## Finding the biaxial strain in the (100) plane that gives CoNiB (Aem2) a set density

The question is which biaxial strain in the (100) plane brings the density of CoNiB (Aem2) to 8.612 g/cm³, within 0.010 g/cm³. Each run uses PBEsol in VASP. The search is limited to runs at -1.5, -0.75, 0 and +0.75 %.

Run one: +0.75 %, with 8.401 g/cm³. It is known that stretching a crystal usually lowers its density. With the current value too low, the next setting is 0 %, giving 8.471 g/cm³.

A linear estimate from the last two runs puts the target near −1.51 %. The closest setting, −1.5 %, yields 8.614 g/cm³. This is within tolerance of the target, 8.612 g/cm³, and the search ends after three runs.